At which thickness of a film with (100) faces does NbVO5 (Pmn2_1) reach a minimum direct gap of 2.04 eV, within 0.03 eV? We settle this with PBE calculations done in CP2K 2026.2. The setup allows runs at 3.7, 5.6, 7.4 and 9.3 Å only, and nothing in between.

At 5.6 Å, the starting point, the result is 2.17 eV. This is too high. A single run says nothing about which way the value moves, so we tried 9.3 Å as well and got 1.71 eV. The target lies between the results at 5.6 Å and 9.3 Å, so the next run is at 7.4 Å, between the two. It gives 2.04 eV. That meets the target of 2.04 eV within the tolerance, which ends the search after three runs.